### The minimum optical phonon frequency of crystals of space group R-3 that contain oxygen: looking for a match

Using PBEsol in Quantum ESPRESSO 7.5, we calculate the minimum optical phonon frequency of 9 crystals of space group R-3 that contain oxygen, one at a time, until we find one at 162.3 cm⁻¹ within 6.0 cm⁻¹.

Earlier calculations provide the mean nearest-neighbour distance of every candidate, as listed here.

```
candidate  mean nearest-neighbour distance (Å)
ScAlBi2O6                               2.0318
Li8HfO6                                 1.9245
ScGaBi2O6                               2.0825
ZrCu2WO6                                1.9595
ScAlO3                                  1.9216
Ba2LaSbO6                               2.1918
Sr2TaBiO6                               2.1176
TiZnO3                                  1.8993
Li2SbPO6                                1.7841
```

Among crystals of space group R-3 that contain oxygen, a larger mean nearest-neighbour distance usually goes with a lower minimum optical phonon frequency, according to earlier results. This helps us decide which candidate to try next.

First up is Sr2TaBiO6. Its minimum optical phonon frequency is 46.0 cm⁻¹.

The result is below the target. We therefore move to a smaller mean nearest-neighbour distance and try TiZnO3 (1.8993 Å), which gives 135.8 cm⁻¹.

The value lies below the target, so we turn to Li2SbPO6, whose mean nearest-neighbour distance of 1.7841 Å is smaller. It comes out at 160.9 cm⁻¹.

With that, this crystal meets the target of 162.3 cm⁻¹, and no further candidates need checking.